Calculations with GFN1-xTB in tblite determine the biaxial strain in the (0001) plane that brings the density of AlGaAsP (P3m1) to 3.72 g/cm³ within 0.01 g/cm³. Calculations can be run at -1, -0.5, 0, +0.5 and +1 % and at no other settings.

Starting at 0 %, the result is 3.75 g/cm³. It is known that stretching a crystal usually lowers its density. With the value too high, this favours +0.5 %, which gives 3.72 g/cm³. The search is complete after two runs, as this result lies within tolerance.